For LaHO (Fddd), we search for the pressure that brings the minimum direct gap to 2.14 eV, allowing a deviation of 0.01 eV. All runs use optB88-vdW in SIESTA 5.4.2. Only the following settings are available for runs: 0, 3, 6, 9 and 12 GPa.

Starting at 0 GPa, we find 2.34 eV. The result at the extreme setting exceeds the target, which leaves settings on a single side. Of these, 3 GPa is the next to run, and it returns 2.28 eV.

A straight line through the last two runs reaches the target at about 10.0 GPa. The nearest available setting is 9 GPa, which gives 2.14 eV. This meets the target: at 9 GPa the value is 2.14 eV, after three runs.

The following table gathers each run mentioned above, arranged in the order in which it was made.

| pressure (GPa) | minimum direct gap (eV) |
|---|---|
| 0 | 2.34 |
| 3 | 2.28 |
| 9 | 2.14 |